At which biaxial strain in the (001) plane does the minimum direct gap of HfGeO4 (P-42_1m) equal 2.6 eV, within 0.1 eV? The question is answered by PW91 calculations in SIESTA 5.4.2. The crystal structures were relaxed beforehand with PBEsol, a different method from the one used for these values. No settings other than -1.2, 0, +1.2 and +2.4 % are accessible to calculation.

The initial run is made at 0 % and gives 2.4 eV. The value lies below the target. To establish the direction, a second run is made at +1.2 %, with the result 2.3 eV. The change moved away from the target. A run on the opposite side, at -1.2 %, gives 2.6 eV. This satisfies the tolerance. In total the search comprised three runs.